This brief searches 15 crystals that contain bismuth for a band gap of 1.356 eV within 0.100 eV. Candidates are calculated one by one with TM in VASP 6.6.1. The mean atomic mass of each candidate is already known and is listed below.

```
candidate,structure,mean atomic mass (u)
GaBi,zinc blende,139.35
Sn2Bi2O7,Fd-3m,69.76
Al2GaCd3Bi3Te3,Cm,122.55
BiFeO3,R3c,62.56
InNiBi,half-Heusler,127.50
BiO2,C2/c,80.33
Ge2Bi2O7,Fd-3m,61.38
PtBi,NiAs type,202.03
Cs2AgBiBr6,Fm-3m,106.21
Al2GaBi2P,Imm2,95.44
Ga2BiSb,P-4m2,117.55
In3BiP2,I-4m2,102.56
AlCdBiTe,R3m,118.99
CdBiO3,R3,73.88
SrBiAsS6,P312,62.65
```

Among crystals that contain bismuth, a higher mean atomic mass has mostly gone with a smaller band gap in earlier results. The choice follows this.

1. Starting with Ge2Bi2O7, the calculated band gap is 2.469 eV.
2. Too high, so the search moves to a higher mean atomic mass and takes Cs2AgBiBr6, with 106.21 u. The result is 1.421 eV.

This crystal is the one sought, and the search ends.